Target refractive index at 193 nm: a search among crystals that contain silver

Among 11 crystals that contain silver, we want one whose refractive index at 193 nm is 0.6, within 0.1. The refractive index at 193 nm is calculated for each candidate in turn, with r2SCAN in VASP. Here is the band gap of each candidate, taken from earlier calculations:

\begin{tabular}{lr}
\hline
candidate & band gap (eV) \\
\hline
Na3Al2AgB2S8 (C2) & 3.14 \\
Ga8AgAu (C222) & 0.00 \\
ScAg2AsS4 (P2/m) & 0.40 \\
ZnCuAgSiSe4 (I-4) & 0.71 \\
Ag4TeS5 (I4/m) & 0.00 \\
Sc2CuAgS4 (I-4) & 1.53 \\
NbCo2Ag (P4/mmm) & 0.00 \\
NbCo2Ag (Heusler) & 0.00 \\
ScAgO2 (R-3m) & 2.52 \\
Sc2AlAg3O6 (C2/m) & 2.27 \\
AgGaS2 (I-42d) & 1.54 \\
\hline
\end{tabular}

For crystals that contain silver, earlier results point to a trend: the band gap and the refractive index at 193 nm mostly rise together. So a larger band gap suggests a higher refractive index at 193 nm, and we pick accordingly.

We start with AgGaS2. Its refractive index at 193 nm is 2.6.

Since the value is too high, we try Ga8AgAu, which has a smaller band gap of 0.00 eV. Result: 0.6.

This is the crystal we were looking for, so the search stops after two runs.